The question here is the biaxial strain in the (0001) plane at which the volume per atom of Mg3Au (P6_3/mmc) comes to 19.922 Å³, within 0.050 Å³. It is answered by calculations with PBE in GPAW 26.7.0. Calculations can be done at -1.6, -0.8, 0, +0.8 and +1.6 % and at no other setting.

Starting at 0 %, the result is 20.455 Å³.

It is known that stretching a crystal usually gives it more volume. With the current value too high, the search continues at −1.6 %, which yields 19.956 Å³.

The result lies close enough to 19.922 Å³, so the search stops after two runs.